**Cd2As3I (C2/c): locating the biaxial strain in the (010) plane that yields a chosen volume per atom**

Using PBEsol in VASP 6.6.1, runs on Cd2As3I (C2/c) are made at several values of biaxial strain in the (010) plane until the volume per atom comes to 26.563 Å³, within 0.040 Å³. Only the settings -1, 0, +1 and +2 % were available for the calculations.

Starting at 0 %, the calculation yielded 26.277 Å³.

It is known that stretching a crystal usually gives it more volume. As the present value is too low, the search moved to +2 %, which gave 26.867 Å³.

The last two results, joined by a straight line, indicate roughly +1.0 %. At +1 %, the closest setting, the result was 26.567 Å³.

The result agrees with the target of 26.563 Å³ within the tolerance, so no further runs are needed. The search took three runs.